Searching crystals that contain oxygen for a target band gap

Here 11 crystals that contain oxygen are searched for a band gap of 2.848 eV, within 0.100 eV, with one candidate at a time calculated by PBE+D3(BJ) in VASP. The crystal structures had been relaxed with PBEsol before these calculations. Already known for each candidate is the mean atomic mass, given in the following table.

| candidate | structure | mean atomic mass (u) |
|---|---|---|
| SiGeN2O | P2_1 | 29 |
| NaAgO | P-43m | 49 |
| ZnHgSeSO8 | Pm | 42 |
| MgZnO2 | Cmmm | 30 |
| KAgH2O2 | Pm | 30 |
| SiO2 | I-42d | 20 |
| Ba8As4H2O | I4/mmm | 94 |
| SiGe2SnO8 | Imm2 | 35 |
| Li3AlGa2S3O3 | P1 | 28 |
| ZnHgS2O8 | Pm | 38 |
| MgZn2CdO4 | R3m | 41 |

Among crystals that contain oxygen, a higher mean atomic mass has mostly gone with a smaller band gap in earlier results, and this guides the search. First comes MgZnO2, with a band gap of 2.048 eV. Since the result is too low, the next candidate has a lower mean atomic mass. This is SiO2, at 20 u, and it gives 5.840 eV. A straight line through the last two results puts the target at a mean atomic mass of about 28 u. Of those left, Li3AlGa2S3O3 comes nearest (28 u), and it gives 2.465 eV. The search ends here without a suitable crystal. Its guiding rule, applied to the results obtained so far, points to a mean atomic mass between 20 u and 28 u, yet no remaining candidate lies in this interval. Closest was Li3AlGa2S3O3, with 2.465 eV.